The task is to pick out, among 11 crystals that contain cadmium, one with a band gap of 0.77 eV, within 0.04 eV. Each candidate is calculated in turn with PBEsol in GPAW 26.7.0.

The table below gathers the mean nearest-neighbour distance of each candidate, taken from earlier calculations.

```
candidate,mean nearest-neighbour distance (Å)
ZnCdSi2S6 (R3),2.2819
CdPbSe2 (R3m),2.7023
ZnCdGeO4 (Imma),1.9663
BeCdSi2As4 (I-4),2.3458
CdAuSn8 (C222),2.8779
Mg2Cd2TeS3 (P3m1),2.5216
ZnInCdPt (P4mm),2.7744
In2CdGeP4 (I-42m),2.4176
ZnCdGe4O10 (Amm2),1.8877
Cd2SbCl (R3m),2.7364
Cd2AuSn (F-43m),3.0219
```

Among crystals that contain cadmium, the mean nearest-neighbour distance and the band gap tend to move in opposite directions in earlier results, so a larger mean nearest-neighbour distance points to a smaller band gap. This helps decide where to look.

The search starts with ZnInCdPt, which gives 0.00 eV. Being too low, the result points towards a smaller mean nearest-neighbour distance, so ZnCdSi2S6 is tried next. Its mean nearest-neighbour distance is 2.2819 Å, and it yields 1.40 eV. A linear estimate places the target at a mean nearest-neighbour distance of around 2.5035 Å, so the next candidate is Mg2Cd2TeS3, whose mean nearest-neighbour distance is 2.5216 Å. It gives 0.36 eV. A straight line through the last two results puts the target at a mean nearest-neighbour distance of about 2.4271 Å. Of the crystals left, In2CdGeP4 comes closest with 2.4176 Å, and it gives 0.70 eV. Joining the last two results with a straight line points to a mean nearest-neighbour distance of about 2.3962 Å. Among those still untried, BeCdSi2As4 (2.3458 Å) is nearest, and its result is 1.04 eV. After five runs, the search ends without a match. Judging by the results gathered so far and the rule that steered the search, the crystal we are looking for should have its mean nearest-neighbour distance somewhere between 2.3458 Å and 2.4176 Å, yet none of the candidates still untried falls in that window. The nearest result came from In2CdGeP4, at 0.70 eV.